The minimum direct gap of Ga2O3 (corundum) is to be brought to 3.39 eV, within 0.01 eV. The required uniaxial strain along x is found by runs with LDA, done in the unnamed plane-wave code. No settings other than -3, -2.25, -1.5, -0.75 and 0 % can be used for the runs.

The starting point is -2.25 %. There, 3.51 eV is found. Too high a value is obtained. One run does not show the direction. A second run is therefore made at -0.75 %, with 3.39 eV. With this, the tolerance is met after two runs. No further runs are made.